Sought: the biaxial strain in its plane that gives InTe (single layer) a band gap of 1.60 eV ± 0.02 eV. Method: HSE06. Program: VASP 6.6.1. The calculations used structures previously relaxed with PBE. Calculations are available only at 0, +0.5, +1 and +2 %.

At +1 %, the calculation yields 1.80 eV.

Above target, direction unknown. A second run at 0 % gives 2.00 eV.

The straight line through the previous two results meets the target at roughly +2.00 %, so the next run is at +2 %, the closest setting available. It gives 1.61 eV.

The deviation from the target 1.60 eV is within the tolerance, so the search stops here.